### On the biaxial strain in the (001) plane required for a chosen band gap in BaPCl (Cc)

For BaPCl (Cc), the band gap is to be brought to 0.622 eV, within 0.005 eV, by varying the biaxial strain in the (001) plane. Calculations with PBE in PySCF 2.15.1 supply the values. The crystal structures were relaxed beforehand with r2SCAN. The accessible settings are limited to -3, -2, -1 and 0 %.

At 0 %, the starting point, the result is 0.708 eV. A value too high at the extreme setting leaves settings on one side only. Of these, -1 % comes next. Its result is 0.669 eV.

The last two runs, joined by a straight line, meet the target near -2.2 %. Of the available settings, -2 % is closest. It gives 0.625 eV. This is within the tolerance, and the search ends.